Among 11 crystals that contain tellurium, I searched for one whose effective electron mass equals 0.251 mₑ to within 0.010 mₑ, using PBE calculations in FLEUR MaX-R8.1, one candidate at a time. I took the geometries from a prior relaxation with PBEsol. For reference, the candidates and their minimum direct gap, known from earlier calculations, are:

```
candidate,structure,minimum direct gap (eV)
BeTe,zinc blende,3.6
MgHgTe2,P3m1,0.3
Mg3Te2Se,P-3m1,1.5
Al2PbTe4,I422,1.0
KAgTe,P4/nmm,0.8
BaAuTeF,P4/nmm,0.7
MgZnTe2,P-4m2,1.6
Mg2TeS,P-4m2,1.8
GeTeO4,Cmmm,1.7
NaPTeSe,R3m,1.0
ZnCd2Te2Se,P3m1,0.4
```

In earlier results for crystals that contain tellurium, the ones whose minimum direct gap is larger mostly have an effective electron mass that is larger. This trend, which I apply only within crystals that contain tellurium, guided the choice. The first candidate is MgHgTe2, whose effective electron mass comes out as 0.044 mₑ. Since the result falls short of the target, the next candidate has a larger minimum direct gap. I took Al2PbTe4 (1.0 eV) and obtained 0.163 mₑ. From a linear estimate based on the last two results, the target corresponds to a minimum direct gap near 1.5 eV. The closest remaining candidate is Mg3Te2Se, with 1.5 eV. Its result is 0.235 mₑ. A straight line through the last two results puts the target at a minimum direct gap of about 1.6 eV. Of the remaining candidates, MgZnTe2 comes nearest (1.6 eV), and it gives 0.135 mₑ. Contrary to expectation, MgZnTe2 ends up further from the target, a reminder that the minimum direct gap is not all that counts. I continued from this point. To raise the result, I turned to Mg2TeS, which has a larger minimum direct gap of 1.8 eV. Its result is 0.255 mₑ. That is within the tolerance of the target, and I stopped the search at this crystal.